# Tuning the transverse strain of InAgBi (Imm2) by strain along [010] under uniaxial stress

To establish the strain along [010] under uniaxial stress at which the transverse strain of InAgBi (Imm2) equaled −0.491 % to within 0.080 %, a series of WC calculations was run in SIESTA. Only the settings -2, -1, +1 and +2 % were available for the calculations.

The first run, at +2 %, gave −0.860 %. Because a crystal that is stretched in one direction usually shrinks across it and the last result was too low, the search proceeded to −1 %. This run gave 0.331 %. Drawing a straight line through the last two points gave an estimate of about +1.1 %. The nearest available setting was +1 %, which gave −0.450 %. The result was accordingly accepted as matching the target of −0.491 %, and the search was stopped.